Searching films that contain selenium for a chosen ionisation energy

Among 10 films that contain selenium, we looked for one with an ionisation energy of 6.05 eV, allowing 0.06 eV, and evaluated the candidates one by one with r2SCAN in VASP 6.6.1. The crystal structures had been relaxed beforehand with PBEsol.

The band gap of every candidate is available from earlier calculations and is collected here.

| candidate | crystal structure | film | band gap (eV) |
|---|---|---|---|
| Zn3Hg3Se4S2(100) | – | 11 Å, S at the surface | 1.31 |
| Mg5Zn5Te4Se6(11-20) | – | 10 Å, Te at the surface | 2.81 |
| MgCdSe2(110) | I-42d | 8.5 Å | 2.58 |
| Ge2SnTe2Se(010) | Cm | 10.4 Å | 0.54 |
| PdPtSe4(010) | P2_1/c | 11.8 Å | 0.25 |
| RuSe2(001) | Pa-3 | 8.9 Å | 0.77 |
| AlAgSeS(010) | Cc | 8.2 Å | 2.24 |
| Mg2SeS(11-20) | R-3m | 3.8 Å | 2.43 |
| ScCuSe2(110) | I-42d | 8.0 Å | 1.02 |
| LaBiSe2O(101) | P4/nmm | 7.9 Å | 0.27 |

For films that contain selenium, earlier results show a higher ionisation energy mostly where the band gap is larger, so this trend guides the search.

1. We started with Zn3Hg3Se4S2(100), which gives 5.89 eV.
2. As this falls short of the target, we moved to AlAgSeS(010), a crystal with a larger band gap (2.24 eV), which gives 5.98 eV.
3. This is too low, so we turned to a crystal with a larger band gap: Mg2SeS(11-20), whose band gap is 2.43 eV, gives 5.59 eV.
4. With Mg2SeS(11-20) the value moved the wrong way, so the band gap is not the only factor at work, and we carried on with the remaining candidates. Since the result is too low, we chose Mg5Zn5Te4Se6(11-20), whose band gap is larger at 2.81 eV, and obtained 6.01 eV.

That is close enough to the target, 6.05 eV, and the search ends with this crystal after four runs.